For RuMo (WC type), the question is which biaxial strain in the (0001) plane gives a volume per atom of 15.01 Å³, within 0.04 Å³. Calculations with PBE, run in CP2K, are used to answer it. For this question, results exist at -1.2, 0, +1.2 and +2.4 % only.

A first calculation at -1.2 % yields 14.51 Å³.

The value so far is too low. Since stretching a crystal usually gives it more volume, the next setting to try is +1.2 %, which gives 15.00 Å³. The value is within the tolerance, which completes the search after two runs.